Finding the biaxial strain in the (001) plane that sets the minimum direct gap of TiNiSn (half-Heusler)

At which biaxial strain in the (001) plane does the minimum direct gap of TiNiSn (half-Heusler) reach 1.15 eV, within 0.01 eV? We answer this with PBE calculations in GPAW 26.7.0. We can only run the calculations at 0, +0.75, +1.5 and +2.25 %.

Starting at 0 % yields 1.21 eV.

After a first run at the end of the range that came out too high, only one direction is left. +0.75 % gives 1.15 eV.

The value is close enough. The search ends after two runs.